The target is a strain normal to the plane of 1.4 % for Zn3CdHg2O6 (Cm), within 0.3 %. We calculate with PET-OMat-S in UPET to locate the biaxial strain in the (100) plane that gives it. Runs are available at -3, -1.5, +1.5 and +3 % and at no other setting.

At +1.5 %, the first calculation yields -1.5 %.

It is known that a crystal that is stretched in a plane usually gets thinner across it. As the present result is too low, the search continues with -1.5 % and finds 1.6 %. That meets the target of 1.4 % within the tolerance, and the search stops after two runs.